Which of these 8 crystals of space group P3m1 has an isotopically pure lattice thermal conductivity at 300 K of 8.4 W/(m K), within 2.0 W/(m K)? We'll check them one by one, using PBEsol in the unnamed code. We don't have to calculate the mean atomic mass. It's already known for every candidate:

\begin{tabular}{lr}
\hline
candidate & mean atomic mass (u) \\
\hline
GaIn5N6 & 60.66 \\
GaIn5As6 & 91.11 \\
GaIn3As4 & 89.23 \\
SiGe2Pb3 & 132.49 \\
GaIn5Sb6 & 114.53 \\
SiGe2Sn3 & 88.25 \\
GaIn5P6 & 69.14 \\
GaIn3N4 & 58.78 \\
\hline
\end{tabular}

Earlier results for crystals of space group P3m1 show a pattern. Those with a higher mean atomic mass mostly have a lower isotopically pure lattice thermal conductivity at 300 K. We use that to pick the next candidate.

Let's begin with GaIn3As4. We get 13.5 W/(m K).

That's above the target. We go for a higher mean atomic mass: GaIn5As6, with 91.11 u. Result: 13.4 W/(m K).

The value is too high, so we move to a higher mean atomic mass. We take GaIn5Sb6 (114.53 u) and get 8.0 W/(m K).

Good. This is the crystal we wanted.